Among 14 crystals that contain phosphorus, one with a minimum optical phonon frequency of 94.5 cm⁻¹, within 2.0 cm⁻¹, is to be found. Candidates are calculated one at a time with PBE+D3(BJ) in CP2K. Earlier calculations give the following values of bulk modulus for the candidates.

```json
[
  {"candidate": "CdSnBiP (R3m)", "bulk modulus (GPa)": 39.8},
  {"candidate": "CdSnSbP (R3m)", "bulk modulus (GPa)": 44.5},
  {"candidate": "Cd2PCl (R3m)", "bulk modulus (GPa)": 33.6},
  {"candidate": "In3SbP2 (Imm2)", "bulk modulus (GPa)": 55.0},
  {"candidate": "Al2AsP (Pmn2_1)", "bulk modulus (GPa)": 79.6},
  {"candidate": "Al3As2P (P3m1)", "bulk modulus (GPa)": 77.1},
  {"candidate": "Al4As3P (P-43m)", "bulk modulus (GPa)": 75.9},
  {"candidate": "Al2PN (Pmn2_1)", "bulk modulus (GPa)": 117.3},
  {"candidate": "In2AsP (P-4m2)", "bulk modulus (GPa)": 52.7},
  {"candidate": "Al4AsP3 (Amm2)", "bulk modulus (GPa)": 83.8},
  {"candidate": "In4As3P (P-43m)", "bulk modulus (GPa)": 56.2},
  {"candidate": "Ga4As3P (P-43m)", "bulk modulus (GPa)": 70.7},
  {"candidate": "Al2AsP (R3m)", "bulk modulus (GPa)": 79.4},
  {"candidate": "Rb4PBr (P-6m2)", "bulk modulus (GPa)": 13.2}
]
```

Earlier results for crystals that contain phosphorus show that those with a higher bulk modulus mostly have a higher minimum optical phonon frequency. This was used to guide the choice.

Al4AsP3 is calculated first. Its minimum optical phonon frequency comes out as 84.4 cm⁻¹. The value lies below the target. A higher bulk modulus is therefore sought, and Al2PN, at 117.3 GPa, gives 93.9 cm⁻¹. With this, a crystal matching the target of 94.5 cm⁻¹ is identified. The search ends here.